For LiO (P6_3/mmc), we want a volume per atom of 8.201 Å³ (within 0.020 Å³) and ask which biaxial strain in the (0001) plane gives it. Calculations with r2SCAN in GPAW were used to find out. Our choice was restricted to the settings we could actually run, which were -1.5, -0.75, 0, +0.75 and +1.5 %.

The first run, at +0.75 %, gives 8.316 Å³. So far the value is too high. We know that stretching a crystal usually gives it more volume, so the next step was 0 %, which gave 8.200 Å³. That is within the tolerance, so the search stops here.